We look for a crystal among 15 crystals that contain germanium whose band gap is 3.825 eV, to within 0.200 eV. Each candidate is calculated in turn, using PBE0@PBE in GPAW. Before these calculations, all structures had been relaxed with PBEsol.

Below, the candidates are listed with their known mean atomic mass.

| candidate | mean atomic mass (u) |
|---|---|
| In2Ge2O7 (C2/m) | 44.3 |
| GeSnO4 (I4_1md) | 42.6 |
| GeSn3O8 (P2/m) | 46.4 |
| Hf5GeN8 (R-3m) | 76.9 |
| YTaGe2O6 (Fm-3m) | 51.1 |
| Si7Ge8Sn (P-4m2) | 56.0 |
| ZrHfGe2O8 (I-4) | 45.2 |
| ZrGeO4 (I4_1/a) | 38.0 |
| SrAlGeH (P3m1) | 47.1 |
| Mg2GeSnO6 (R3) | 33.6 |
| GeSnO4 (Pnc2) | 42.6 |
| Si3GeO8 (Cmmm) | 23.7 |
| Mg2SiGeO6 (Cm) | 24.5 |
| Ge3TeSeS (P3m1) | 76.1 |
| Si2GeC (I-42d) | 35.2 |

Earlier results for crystals that contain germanium show that those with a higher mean atomic mass mostly have a smaller band gap. This trend guides the choice of candidates. The search begins with Ge3TeSeS, which gives a band gap of 1.058 eV. The result falls short of the target. So we choose Si7Ge8Sn, whose mean atomic mass is lower at 56.0 u. Its result is 1.418 eV. This is too low. A crystal with a lower mean atomic mass is next: ZrGeO4, with 38.0 u. It gives 6.753 eV. A straight line through the last two results puts the target at a mean atomic mass of about 47.9 u. Of the crystals left, SrAlGeH comes nearest with 47.1 u, and it gives 1.695 eV. The value is below the target. The next candidate needs a lower mean atomic mass. GeSnO4 (Pnc2) has 42.6 u and gives 3.851 eV. This matches the target of 3.825 eV within the tolerance. It is the crystal that was sought.